For Ba2YNbO6 (Fm-3m), the biaxial strain in the (111) plane is sought at which the maximum zone-centre phonon frequency without LO shift equals 802.16 cm⁻¹, within 1.00 cm⁻¹. Calculations with PET-MAD-S 1.6+D3(BJ), carried out in UPET, provide the answer. Only the settings -0.5, 0, +0.5 and +1 % are accessible to calculation.

Starting at +1 %, one obtains 782.42 cm⁻¹. The next run uses 0 % and gives 795.93 cm⁻¹. It was chosen because the first run, at a setting at one end of the range, had given a value that was too low, which left only settings on one side.

Drawing a straight line through the two most recent results, one expects the target at roughly -0.46 %. At -0.5 %, the nearest setting to this, the value is 802.23 cm⁻¹. It agrees with the target of 802.16 cm⁻¹ within the tolerance, which concludes the search.